A target band gap among crystals that contain aluminium

The question is which of 12 crystals that contain aluminium has a band gap of 1.5 eV, within 0.1 eV. We calculate the band gap with RPBE in GPAW 26.7.0, one candidate at a time. The structures weren't relaxed again. They had been relaxed with PBEsol before. What we already know for every candidate is the mean atomic mass, listed here.

```
candidate,structure,mean atomic mass (u)
AlBP2,R3m,24.93
Al3BiAs2,I-4m2,73.30
ScAl2Ga3N6,P31m,32.68
Al5GaAg6O12,P-31m,43.49
AlN,P6_3/mmc,20.49
Al2NiCu4Ag,R3m,59.34
Sc2Al3GaN6,C2/m,27.05
Y2Sc3AlN6,Cm,35.31
ScAlN2,I4_1/amd,24.99
Al2Ga4SbP5,Cm,50.79
AlGaIn2O6,R3,42.23
La2VAlO6,P4/mmm,45.17
```

For crystals that contain aluminium, the mean atomic mass and the band gap have mostly moved in opposite directions in earlier results: a higher mean atomic mass, a smaller band gap. That tells us where to look next.

So we try Al2Ga4SbP5 first, and the band gap is 0.8 eV. The result is below the target, so we pick a crystal with a lower mean atomic mass, namely AlGaIn2O6 at 42.23 u, and get 2.3 eV. A linear estimate from the last two results points to a mean atomic mass of roughly 46.80 u. So we take La2VAlO6, whose mean atomic mass is 45.17 u, and get 0.0 eV. We're under the target, so the next candidate should have a lower mean atomic mass. Al5GaAg6O12 has 43.49 u, and it comes out at 1.5 eV. Since the result is within the tolerance of the target value, this is the crystal we wanted.